### Selection of crystals of space group I4/mmm that contain silver by density of states near the Fermi level

Calculations with PBE in FLEUR MaX-R8.1 are used to search 10 crystals of space group I4/mmm that contain silver for a density of states near the Fermi level of 0.422 states/eV per atom, within 0.020 states/eV per atom. One candidate is calculated at a time. The geometries were taken from an earlier relaxation with PBEsol.

Each candidate is listed below together with its known mean atomic mass.

| candidate | mean atomic mass (u) |
|---|---|
| TiAg3 | 92.9 |
| ZrAgGe | 90.6 |
| Ta4Ag | 166.3 |
| AlAg3 | 87.6 |
| LiAg3 | 82.6 |
| Ti2Ag | 67.9 |
| Li3Ag | 32.2 |
| ScAg2 | 86.9 |
| BaAg2As2 | 100.6 |
| AgW4 | 168.6 |

Earlier results for crystals of space group I4/mmm that contain silver show that those with a higher mean atomic mass mostly have a higher density of states near the Fermi level. This guides the choice of the next candidate. Starting with ZrAgGe, the calculation yields a density of states near the Fermi level of 0.285 states/eV per atom. Since the result falls short of the target, the next candidate should have a higher mean atomic mass. This is BaAg2As2 (100.6 u), which gives 0.387 states/eV per atom. To raise the result, the next crystal has a higher mean atomic mass: Ta4Ag, at 166.3 u. Its calculation gives 1.074 states/eV per atom. After three runs, no untried candidate lies within the expected range of mean atomic mass, which runs from 100.6 u to 166.3 u. The nearest value recorded was 0.387 states/eV per atom, for BaAg2As2. The search therefore ends here without a result.